The aim was to find the uniaxial strain along z at which the volume per atom of KZnF3 (cubic perovskite) reached 13.71 Å³ within 0.02 Å³. This was determined from PBEsol calculations in the unnamed code. The grid of settings comprised 0, +0.6, +1.2, +1.8 and +3 % only.

At 0 %, the initial calculation yielded 13.31 Å³. The run so far had given a value that was too low. The next setting, +1.2 %, was taken on the side indicated because stretching a crystal usually gives it more volume. It yielded 13.47 Å³.

The straight line through the previous two runs crossed the target at about +3.00 %. At +3 %, the setting nearest to this, the value was 13.71 Å³. This was within the tolerance, and the search ended.